For GaAs (wurtzite), we seek the biaxial strain in the (0001) plane giving an in-plane stress of −1.3 GPa, with a tolerance of 0.2 GPa, from PET-OMAD-S calculations carried out in UPET. Calculations are available only at -1.5, -0.75, +0.75 and +1.5 %.

The calculation at +1.5 %, the starting point, gives 2.2 GPa.

It is known that more stretching needs more tensile stress. As the result was too high, the search moved to +0.75 % and obtained 1.1 GPa.

Drawing a straight line through the last two results gives about −0.89 % for the target. At −0.75 %, the nearest setting available, the result is −1.2 GPa.

This result lies within the tolerance, which ends the search after three runs.